This entry identifies which of 9 crystals that contain indium has a transverse speed of sound of 1.2 km/s, within 0.1 km/s. It calculates the transverse speed of sound for one candidate at a time with PBEsol in VASP.

Each candidate already has a calculated volume per atom from earlier work, listed here:

| candidate | structure | volume per atom (Å³) |
|---|---|---|
| Sc2Al3InN6 | P-3m1 | 9.979 |
| Na2InH4ClO4 | P4/nmm | 13.129 |
| Sc4InN5 | C2/m | 11.473 |
| In4AsP3 | R3m | 26.084 |
| In5As4P | I-4m2 | 27.683 |
| Sc2AlInN4 | C2/m | 10.850 |
| AlInSbP | P-4m2 | 27.028 |
| ScInO3 | R32 | 12.214 |
| InTlAg2I4 | I422 | 31.588 |

Earlier results for crystals that contain indium show that those with a larger volume per atom mostly have a lower transverse speed of sound. This guides the choice of candidates. The search starts with In5As4P, whose transverse speed of sound comes out at 2.2 km/s. That is too high, so the next candidate has a larger volume per atom: InTlAg2I4, with a volume per atom of 31.588 Å³. It gives 1.2 km/s. The crystal therefore fits the target, which ends the search.